## Finding a crystal with a chosen band gap among crystals of three elements

Which of these 12 crystals of three elements has a band gap of 2.6 eV, within 0.2 eV? I calculate the band gap one candidate at a time, with r2SCAN in the unnamed code. From previous calculations, the candidates have the following mean nearest-neighbour distances:

```
candidate,structure,mean nearest-neighbour distance (Å)
Al5CuSe8,F-43m,2.44
SrCaO2,P-3m1,2.48
HfSnH4,R-3m,2.07
Al5Sb3P2,R3m,2.49
SrTe2O6,Cmcm,2.00
Th2BiN2,I4/mmm,2.62
TiSn3O8,Immm,2.00
Fe4SiGe3,R3,2.33
YGa4N5,C2/m,2.06
TaAlO4,P2/c,1.90
HfSiO4,P-6m2,1.69
Si2SnC,R3m,2.09
```

I rely on a trend seen in earlier results for crystals of three elements: a larger mean nearest-neighbour distance usually means a smaller band gap. Al5Sb3P2 comes first. It gives 0.8 eV. Below target. The next choice is Fe4SiGe3, with a smaller mean nearest-neighbour distance of 2.33 Å, giving 0.0 eV. The rule of thumb fails for Fe4SiGe3: its result moved away from the target. The mean nearest-neighbour distance alone is not enough. I continue. We fell short, so next comes TaAlO4, whose mean nearest-neighbour distance of 1.90 Å is smaller. Its result is 4.2 eV. The last two results, joined by a straight line, point to a mean nearest-neighbour distance of about 2.06 Å. I pick YGa4N5, at 2.06 Å, and get 1.9 eV. Too low a result was obtained, and the next candidate, SrTe2O6, was picked for its smaller mean nearest-neighbour distance of 2.00 Å. Its result is 2.6 eV. That is the crystal sought. I needed five runs to find it.